We search for the strain along [100] under uniaxial stress that brings the uniaxial stress of AlGaIn4P6 (Cm) to -0.9 GPa within 0.2 GPa, using PBEsol in Quantum ESPRESSO. The available runs cover -3, -1.5, +1.5 and +3 % and no settings in between.

A first calculation at +3 % returns 2.2 GPa. The current result is too high, and more stretching needs more tensile stress. The search therefore tries +1.5 % next and obtains 1.1 GPa. A linear estimate from the last two results points to roughly -1.2 %, so the next run goes to -1.5 %, the closest available setting, and returns -1.0 GPa. This is close enough to -0.9 GPa to meet the tolerance, so no further runs follow.